Search over the share of S replaced by As for ReMo3S8 (Pmm2), target lattice parameter b 12.474 Å, tolerance 0.009 Å. Method r2SCAN+D3(BJ), program VASP. Settings that can be run are limited to 0, 3.12, 6.25 and 12.5 %.

At 6.25 % the first run gives 12.362 Å. Too low. One run does not show which way to go, so a second run at 12.5 %: 12.468 Å. That meets the target 12.474 Å within tolerance. Search stopped after two runs.